At what biaxial strain in the (0001) plane is the in-plane stress of Li2TaNbS6 (R3) 1.884 GPa, to within 0.200 GPa? We find out with PET-OMat-S calculations in UPET. Runs are possible only at -2, -1, +1 and +2 %.

The first run, at −2 %, gives −1.813 GPa. With the value too low, the search turns to −1 %, because more stretching needs more tensile stress. The run gives −0.935 GPa.

The linear estimate from the last two runs is about +2.2 %. We run at +2 %, the closest available setting, and get 1.831 GPa. That is within the tolerance. The search ends after three runs.